**Target density of SnS (rock salt): search over the biaxial strain in the (001) plane**

At which biaxial strain in the (001) plane does SnS (rock salt) reach a density of 5.289 g/cm³, within 0.010 g/cm³? This is answered with PBEsol calculations in VASP. Only the settings -1, 0, +1 and +2 % are available for calculation.

Starting at +1 %, the result is 5.199 g/cm³.

The search has so far given a value that is too low. We used the fact that stretching a crystal usually lowers its density to choose the next setting. That setting is 0 %. The result is 5.294 g/cm³.

The deviation from 5.289 g/cm³ is within the tolerance. In total, the search took two runs.

Interpolating between the runs, the exact target of 5.289 g/cm³ lies at about +0.05 %.